Using PBE in SIESTA, runs at several settings of biaxial strain in the (100) plane are made until the volume per atom of LiSbSe2 (I4_1/amd) lies within 0.06 Å³ of 24.41 Å³. The setting must be one of -1.5, -0.75, 0, +0.75 and +1.5 %, as no other runs are possible.

Starting at -0.75 %, the result is 23.77 Å³. The value so far is too low. Since stretching a crystal usually gives it more volume, the next setting is 0 %, which gives 24.08 Å³. The straight line through the last two points meets the target near +0.80 %. Next, then, is +0.75 %, with 24.39 Å³. Since this lies within the tolerance of the target value, no further runs are needed.

Listed below, in order of execution, are the runs described so far.

```
strain (%),volume per atom (Å³)
-0.75,23.77
0,24.08
0.75,24.39
```